**Thickness of a film with (11-20) faces as a control on the mean nearest-neighbour distance of Mg2TeS (P3m1)**

This search targets a mean nearest-neighbour distance of 2.5123 Å, within 0.0010 Å, for Mg2TeS (P3m1). The variable is the thickness of a film with (11-20) faces, and PET-MAD-S 1.6 calculations in UPET 0.3.1 supply each value. We restrict the runs to 4.3, 6.4, 8.6 and 10.7 Å, and no intermediate settings are computed.

At 6.4 Å, the first calculation yields 2.5225 Å.

The first value is too high, but the way down is not yet clear. A run at 10.7 Å gives 2.5333 Å.

The result moves away from the target. We turn to the other side, at 4.3 Å, and obtain 2.5128 Å.

That meets the target: at 4.3 Å, the result is 2.5128 Å, after three runs in all.